The task: find the share of As replaced by P that gives GaInAs2 (Amm2) a formation energy of -0.2431 eV/atom, within 0.0020 eV/atom. We use PET-OMAD-S+D3(BJ) in UPET 0.3.1. The available runs use 0, 12.5, 62.5, 87.5 and 100 %, and nothing lies in between.

We start at 0 % and obtain -0.1819 eV/atom. The search starts at the end of the available range, but the value there is too high. As a result, every remaining candidate lies on one side, and 12.5 % comes next. It yields -0.1880 eV/atom.

The value moves toward the target without reaching it. A run further on, at 87.5 %, returns -0.2379 eV/atom. A linear estimate from the last two runs puts the target near 95 %. We run the nearest available setting, 100 %, and obtain -0.2468 eV/atom. Neither 87.5 % nor 100 % reaches the target within the tolerance, although their results lie on either side of -0.2431 eV/atom, and no setting exists between them. The search therefore reports 100 %, the closer of the two, with -0.2468 eV/atom. Connecting the two results by a straight line gives about 95 % for the target.